**Screening crystals of three elements for a target maximum zone-centre phonon frequency without LO shift**

We have 15 crystals of three elements and want the one with a maximum zone-centre phonon frequency without LO shift of 637.00 cm⁻¹, allowing 20.00 cm⁻¹. The maximum zone-centre phonon frequency without LO shift is calculated with PET-OMat-S in UPET 0.3.1 for one candidate at a time. From earlier calculations we already know the mean nearest-neighbour distance of every candidate. Here they are:

| candidate | mean nearest-neighbour distance (Å) |
|---|---|
| NbCoSi (P-62m) | 2.45 |
| LiGa2Sn (Heusler) | 3.01 |
| Si5GeC6 (P31m) | 1.90 |
| Fe4Co3Pt (Cmmm) | 2.47 |
| Cu4Ag3Pt (Pmm2) | 2.66 |
| Mn3RuTe8 (R-3) | 2.62 |
| Co2CuAg (P2/m) | 2.58 |
| LiYS2 (I-42d) | 2.54 |
| FePd4Pt3 (I4/mmm) | 2.77 |
| ZrTa3C4 (C2/m) | 2.24 |
| In2Ni2Bi (P3m1) | 2.68 |
| Fe2CoPt (R3m) | 2.52 |
| Al8SbAs7 (Pmm2) | 2.49 |
| VMoGe4 (Pmc2_1) | 2.59 |
| NbCo2Mo (Cmmm) | 2.66 |

Earlier results tell us something useful here: among crystals of three elements, the maximum zone-centre phonon frequency without LO shift is mostly lower when the mean nearest-neighbour distance is larger. The choice of candidates follows this trend. Our first run is for NbCoSi, which gives 422.37 cm⁻¹. That is too low, so the next candidate should have a smaller mean nearest-neighbour distance: ZrTa3C4, with 2.24 Å. It gives 643.16 cm⁻¹. This lies within the tolerance of the target, so we have found our crystal.